**GeO2 (rutile): volume per atom as controlled by strain along [110] under uniaxial stress**

Using LDA in the unnamed code, the strain along [110] under uniaxial stress was adjusted from run to run to bring the volume per atom of GeO2 (rutile) to 9.232 Å³, within 0.010 Å³. The available settings are limited to -2, -1, 0, +1 and +2 %.

The search begins at 0 %, which yields 9.156 Å³. The current value is too low, and stretching a crystal usually gives it more volume. The search therefore continued with +1 %, which produced 9.228 Å³. The value is accepted, being within the tolerance, and the search ends.